Searching crystals that contain potassium for a target minimum direct gap

We searched 13 crystals that contain potassium for one with a minimum direct gap of 2.94 eV, within 0.30 eV. Each candidate was calculated in turn with HSE06 in VASP 6.6.1. The structures used here had been relaxed with PBEsol.

Below, the candidates are listed with their known mean atomic mass.

\begin{tabular}{lrr}
\hline
candidate & structure & mean atomic mass (u) \\
\hline
KLiTaNbO6 & R3 & 41.59 \\
RbKO & P4/nmm & 46.85 \\
K2Se & antifluorite & 52.39 \\
KTcO4 & I4\_1/a & 33.35 \\
K2Pt & antifluorite & 91.09 \\
KMgAs & P4/nmm & 46.11 \\
K6I3N & Fm-3m & 62.93 \\
KTaO3 & Cmmm & 53.61 \\
KCu3O2 & R-3m & 43.62 \\
K2NaScF6 & Fm-3m & 26.01 \\
KSr2AsCl2 & P-6m2 & 60.03 \\
K2NaInF6 & Fm-3m & 33.00 \\
K2O & antifluorite & 31.40 \\
\hline
\end{tabular}

Earlier results for crystals that contain potassium show that those with a higher mean atomic mass mostly have a smaller minimum direct gap. We used this to guide the choice. We began with K2O, which gives 3.72 eV. To lower the result, we chose KTcO4, whose mean atomic mass is higher (33.35 u). This gives 4.79 eV. The result for KTcO4 moved away from the target, against the rule of thumb. The mean atomic mass is not all that counts. To lower the result, we chose RbKO, whose mean atomic mass is higher (46.85 u). This gives 2.81 eV. The result is within the tolerance, so the search ends with this crystal after three runs.